### Which pressure gives Ga2SeS2 (P-3m1) the lattice parameter c I want

The question here is which pressure gives Ga2SeS2 (P-3m1) a lattice parameter c of 9.420 Å, within 0.010 Å. I calculated it with PBE+D3(BJ) in GPAW 26.7.0. The only settings available for runs are 0, 0.5, 1, 1.5 and 2 GPa.

First run: 0 GPa, result 9.615 Å.

The result so far is too high. Since pressure usually shortens the lattice parameters, I moved to 1 GPa, which gives 9.469 Å.

Drawing a straight line through the last two results puts the target near 1.34 GPa. So next is 1.5 GPa, giving 9.426 Å.

That is close enough to 9.420 Å, so I ended the search here.